Which of 11 crystals that contain aluminium has a mean nearest-neighbour distance of 1.723 Å, within 0.040 Å? To find out, we calculate the mean nearest-neighbour distance with MACE-MPA-0 in MACE 0.3.16, one candidate at a time. The mean atomic mass of every candidate is already known:

```
candidate	structure	mean atomic mass (u)
Al2GaIn2As5	C2	73
AlHO2	R3m	15
Hf4Al6AgAu	C2/m	98
Sc2Al3B3N8	Pm	20
TiTaAl4	Amm2	56
NbAl4Mo	F222	49
TaAl3Ru2	P4mm	77
VAl	P4/mmm	39
Al3Cu	P-3m1	36
Zn4Al7Ga	R3m	43
NbAl6Mo	Cmmm	44
```

For crystals that contain aluminium, earlier results show that mean atomic mass and mean nearest-neighbour distance tend to rise together: a higher mean atomic mass mostly means a larger mean nearest-neighbour distance. We use this to pick the next candidate. The search begins with NbAl4Mo, giving 2.716 Å. The value lies above the target. A crystal with a lower mean atomic mass should help, so AlHO2 (15 u) is next, giving 1.366 Å. The linear estimate from the last two results is a mean atomic mass of about 24 u. That makes Sc2Al3B3N8, with 20 u, the nearest remaining match, and it gives 1.723 Å. This crystal fits the target of 1.723 Å, and the search ends here.